Matching a required volume per atom of Ti3NbO8 (C2/m) through the strain along [100] under uniaxial stress

The question was at which strain along [100] under uniaxial stress Ti3NbO8 (C2/m) would have a volume per atom of 11.08 Å³, to within 0.01 Å³. Calculations with MACE-MPA-0 in MACE were used to answer it. Because runs were possible at -2.4, -1.2, 0, +1.2 and +2.4 % only, the search was restricted to this set of settings.

The search began at -1.2 %, with a result of 11.12 Å³. At this point the value was too high. From physics, stretching a crystal usually gives it more volume. Following this, -2.4 % was run next and gave 11.08 Å³. This was within the tolerance of the target, so the search ended.